The target is an effective electron mass of 0.578 mₑ ± 0.010 mₑ for MgHfSi2O7 (C2). The biaxial strain in the (010) plane is varied, and each setting is evaluated with PBE in VASP. Runs can be carried out at -2.4, -1.2, 0, +1.2 and +2.4 % and at no other settings.

At 0 %, the first calculation yielded 0.636 mₑ. Being above the target, this value calls for a second run to show which way to go. At -2.4 %, 0.754 mₑ was obtained.

Joining the last two results by a straight line puts the target at roughly +1.2 %. At +1.2 %, the nearest available setting, the result was 0.574 mₑ. The target of 0.578 mₑ is thereby met within the tolerance, and the search was stopped.